This section describes a search for the biaxial strain in the (0001) plane that brings the density of NbP (WC type) to 6.673 g/cm³, with a tolerance of 0.010 g/cm³. All runs use PBEsol in VASP. The available settings are limited to -1.5, -0.75, 0, +0.75 and +1.5 %, and no runs are possible at other values.

The initial setting is -1.5 %, for which the calculation gives 6.734 g/cm³. The next setting is 0 %, since the value so far is too high and stretching a crystal usually lowers its density. The run with 0 % returns 6.608 g/cm³.

A linear estimate places the target at about -0.77 %. Since -0.75 % is the nearest setting available, the next run is made there, with a result of 6.671 g/cm³. The target is thereby met within the tolerance, so no further runs are made.